For Ag2O (Pn-3m), the share of O replaced by S is varied until the lattice parameter a comes to 5.31 Å within 0.03 Å. Runs use the unnamed code with PBE. Each run must use one of the following settings: 0, 25, 50, 75 and 100 %.

The search starts at 100 % with a result of 5.44 Å.

The first run used an end of the available range and gave a value above the target. Only settings on one side remain, so 50 % is run next. It gives 5.11 Å.

A straight line through the last two runs reaches the target at about 80 %. The nearest available setting, 75 %, gives 5.29 Å.

This is within the tolerance, so the search ends.